The question is which of 13 crystals of four elements has an effective electron mass of 0.492 mₑ, within 0.040 mₑ. The effective electron mass is calculated with PBE in the unnamed code, one candidate at a time.

The table below lists the minimum direct gap of each candidate. These values come from earlier calculations.

```
candidate     structure  minimum direct gap (eV)
YSc2In2N5           R3m                     1.76
Y2TaAsO8             Cm                     3.19
MgCd4Te4S            Cm                     0.81
SrCdAg4O4            C2                     0.64
GeSn2Te2Se         P3m1                     0.38
YSc3InN5            R3m                     1.36
HfAl2SnO6        P4/mmm                     2.25
K4GeCS6           P-62m                     1.93
Mg3Cd2Te3Se2         Cm                     1.29
MgZn2SeS2          P3m1                     1.68
Cd6TeSe2S3           Cm                     0.44
Ba2H3S6N          P-62m                     0.80
La2YAlO6         P4/mmm                     1.88
```

Earlier results for crystals of four elements show a trend. Those with a larger minimum direct gap mostly have a larger effective electron mass. This trend guides the choice of candidates.

The first candidate is K4GeCS6. Its effective electron mass comes out as 1.136 mₑ. This is too high. So a crystal with a smaller minimum direct gap is next: SrCdAg4O4, with 0.64 eV. It gives 0.499 mₑ. This crystal reaches 0.492 mₑ within the tolerance. The search stops here.